Finding the right pressure for a chosen minimum direct gap in Ba2Sc4ZrHfO12 (Pm)

Our target is a minimum direct gap of 3.717 eV for Ba2Sc4ZrHfO12 (Pm), within 0.007 eV, and the setting to vary is the pressure. Each run is a PBE calculation in Quantum ESPRESSO 7.5. Before any of these values were calculated, the structures were relaxed using PBEsol. The calculations can only be run at a fixed set of settings, however: 0, 4, 8 and 16 GPa.

The opening run is made at 16 GPa and returns 3.812 eV. The search began at an extreme setting, and the result came out too high. That leaves settings on one side only. Trying 8 GPa next gives 3.753 eV.

A linear estimate from the last two runs points to roughly 3.1 GPa, so the next run is at 4 GPa, the nearest available, giving 3.718 eV. That is within the tolerance, so the search stops here.